Finding a target density in crystals that contain oxygen

This search covers 11 crystals that contain oxygen. The target is a density of 7.328 g/cm³, within 0.100 g/cm³, and each candidate gets its own MACE-MPA-0+D3(BJ) run in MACE. The table lists the known mean atomic mass of every candidate.

```
candidate    structure  mean atomic mass (u)
Li2CdGeO4       C222_1                 32.86
Ba2TaAlO6       P4/mmm                 57.86
Zr4BiSb3O14       R-3m                 52.87
LuYO3             C2/m                 62.37
ScInO3            R-3c                 41.55
BiVO4           I4_1/a                 53.99
SrTi2PbO6        I-42m                 48.65
Ba3ZrTi2O9        Cmmm                 49.53
MgSc2SnO6        P-6m2                 32.89
HfZnAl2O6        P-3m1                 39.38
K2TaNbO6         Fm-3m                 44.80
```

In crystals that contain oxygen, a higher density mostly goes with a higher mean atomic mass, according to earlier results. This guides the search.

First candidate: Ba3ZrTi2O9, with 6.041 g/cm³. Below target. LuYO3 has a higher mean atomic mass, 62.37 u, and gives 7.950 g/cm³. From the last two results, a straight line gives about 58.19 u for the mean atomic mass. We take Ba2TaAlO6 (57.86 u) and get 7.321 g/cm³. That matches 7.328 g/cm³. The search ends after three runs.